At what biaxial strain in the (100) plane does the volume per atom of PtSnS4 (P2/m) come to 19.80 Å³, to within 0.01 Å³? I looked for it with PET-OMat-S+D3(BJ), run in UPET. The runs are limited to -1, -0.5, 0, +0.5 and +1 %.

Starting at 0 %, I got 19.85 Å³.

Right now the value is too high. Since stretching a crystal usually gives it more volume, I moved to -0.5 %. The value there is 19.80 Å³.

That is within the tolerance, so the search stops here.